Which of the crystals that contain silicon has the wanted minimum optical phonon frequency

The search covers 9 crystals that contain silicon. Goal: a minimum optical phonon frequency of 231.4 cm⁻¹, within 5.0 cm⁻¹. Each candidate is run separately with PBE in VASP. Earlier calculations give the bulk modulus of each candidate:

| candidate | structure | bulk modulus (GPa) |
|---|---|---|
| CoPdSiGe | P4mm | 153 |
| SiO2 | R32 | 65 |
| Si6GeSn5 | P3m1 | 57 |
| CoSi | P2_13 | 220 |
| Si9Sn | I-4 | 81 |
| ZnCo3Si5 | P3m1 | 154 |
| ZnSiN2 | R3m | 168 |
| Si9Pb | I-4 | 78 |
| FeCo2Si | Heusler | 203 |

The choice rests on earlier results for crystals that contain silicon. There, the minimum optical phonon frequency is mostly higher where the bulk modulus is higher. Si9Pb comes first, with a minimum optical phonon frequency of 96.9 cm⁻¹. The last result is below the target, so the search moves to a higher bulk modulus. FeCo2Si, with 203 GPa, gives 232.6 cm⁻¹. This is the crystal that was looked for.